Using PBE in SIESTA, the strain along [100] under uniaxial stress is varied until the transverse strain of BaZr2PbO6 (P4/mmm) lies within 0.050 % of 0.496 %. Only the settings -2, -1, +1 and +2 % were available for the runs.

The first run, at +2 %, gives -0.439 %. It is known that a crystal that is stretched in one direction usually shrinks across it. With the current value too low, this points to -1 %, and the result there is 0.239 %. Linear estimation from the last two runs gives about -2.1 %. At -2 %, the closest setting available, the result is 0.473 %. This is within the tolerance, and the search ends after three runs.